Exercise: which of 13 crystals of two elements has a refractive index of 1.44, within 0.04? The refractive index is calculated with PBEsol in VASP, one candidate at a time.

Start from minimum direct gap, known for each candidate from earlier calculations.

| candidate | structure | minimum direct gap (eV) |
|---|---|---|
| SiO2 | P6_322 | 5.553 |
| KO | P6_3/mmc | 2.218 |
| GeF2 | P4_12_12 | 4.249 |
| Y2Se3 | P-3m1 | 1.499 |
| BeSe | wurtzite | 3.957 |
| Na2Se | antifluorite | 2.007 |
| GeO2 | I-42d | 4.018 |
| Al2S3 | R3 | 2.012 |
| CO2 | C2/c | 7.146 |
| CaC2 | C2/c | 2.411 |
| SrH2 | Pnma | 3.653 |
| SrH2 | fluorite | 2.594 |
| SiO2 | P6_522 | 5.874 |

Earlier results for crystals of two elements show that a larger minimum direct gap mostly goes with a lower refractive index. This guides the choice.

The first candidate is KO, with a refractive index of 1.63. The result is above the target, so we move to a larger minimum direct gap and take SrH2 (fluorite), at 2.594 eV. Result: 1.96. The value for SrH2 (fluorite) is further off than before, against the rule of thumb. Minimum direct gap is not all that matters, and the search continues. To bring the value down, we choose a larger minimum direct gap. GeF2 has 4.249 eV and gives 1.78. Since the value is too high, SiO2 (P6_322) follows, its minimum direct gap being larger at 5.553 eV. It yields 1.47. This is the crystal sought, found after four runs.